This search finds the pressure that gives LaAlO3 (R-3c) a minimum direct gap of 5.61 eV, within 0.01 eV. Each run is an HSE06@PBE calculation in GPAW 26.7.0. Before these calculations, all structures had been relaxed with r2SCAN. Only the settings 0, 3, 6, 9 and 12 GPa can be computed.

The first run, at 12 GPa, gives 5.55 eV. The opening run, at an extreme setting, gave too low a value. That leaves settings on a single side. Next is 6 GPa, with a result of 5.67 eV. By a linear estimate the target lies at about 9.0 GPa. The run at 9 GPa, the nearest setting, gives 5.61 eV. This is within the tolerance, so the search ends.